Target: a transverse speed of sound of 3.98 km/s, within 0.10 km/s. Candidates: 16 crystals that contain antimony. Method: SevenNet-l3i5 in SevenNet, one calculation per candidate. For every candidate, the mean atomic mass is known in advance, as the table shows.

```
candidate             mean atomic mass (u)
GaInSb2 (R-3m)                         107
AlGa3In2Sb3As3 (P1)                     88
SrSb2O6 (P-31m)                         47
In2SbP (R-3m)                           96
Y4Sb2S3 (P-6m2)                         77
Cu5Ag7Sn3Sb (Pmm2)                      97
Al3SbAs2 (P3m1)                         59
Ga2In2SbP3 (Cm)                         73
Ba6Na2BiSbO12 (R-3)                     63
Na3Ta2SbO9 (P-3m1)                      46
MgSb2O6 (P4_2/mnm)                      40
Al4Sb2AsP (R3m)                         57
GaSbO4 (P3_121)                         43
VNiSb (half-Heusler)                    77
Ba2ScSbO6 (P4/mmm)                      54
TiAlSb2 (P-4m2)                         80
```

In earlier results for crystals that contain antimony, a lower transverse speed of sound mostly came with a higher mean atomic mass, so the mean atomic mass serves as a guide.

1. The search opens with SrSb2O6, and the result is 2.91 km/s.
2. The result is below the target. Moving to a lower mean atomic mass, we try MgSb2O6 (40 u), which gives 4.01 km/s.

That is a match, which ends the search after two runs.